**A target Young's modulus among crystals that contain tantalum**

The goal is to find, among 12 crystals that contain tantalum, one with a Young's modulus of 272.65 GPa to within 10.00 GPa. We compute the Young's modulus candidate by candidate, using PET-OMat-S in UPET 0.3.1.

From earlier calculations we already know the formation energy of each candidate:

| candidate | formation energy (eV/atom) |
|---|---|
| TaNi (P4/nmm) | -0.2419 |
| Ta2B (Pbcn) | -0.3236 |
| TiTaW2 (P4/mmm) | -0.0037 |
| HfTaSi8C10 (Cm) | -0.1138 |
| TaN (rock salt) | -0.8872 |
| TaAlW2Mo4 (R-3m) | -0.0676 |
| HfTa3Si2 (Fmm2) | -0.5881 |
| Ta3NbC4 (P4/mmm) | -0.6131 |
| Ta4NbWCN5 (Pm) | -0.9321 |
| TaV2CrC4 (C2/m) | -0.3238 |
| TiTa2C2 (R-3m) | -0.7587 |
| TaMnFe (Amm2) | -0.2494 |

Earlier results for crystals that contain tantalum show that those with a higher formation energy mostly have a lower Young's modulus, so we use that to choose.

Starting with Ta4NbWCN5, we get a Young's modulus of 433.25 GPa.

That is too high, so a crystal with a higher formation energy comes next: HfTa3Si2, with a formation energy of -0.5881 eV/atom. It gives 265.87 GPa.

Finally, HfTa3Si2 comes out at 265.87 GPa, close enough to 272.65 GPa, and we stop after two runs.